The density of MgZnO2 (R-3m) depends on the strain along [0001] under uniaxial stress. We seek the setting that gives 5.28 g/cm³, within 0.01 g/cm³, using calculations with r2SCAN in the unnamed plane-wave code. Runs may be carried out at -2, -1, 0, +1 and +2 %, and at no other settings.

At 0 %, the initial run gives 5.31 g/cm³. As the value found so far is too high and stretching a crystal usually lowers its density, the search continues with +1 %. The result at this setting is 5.28 g/cm³. This agrees with the target within the tolerance, and the search concludes.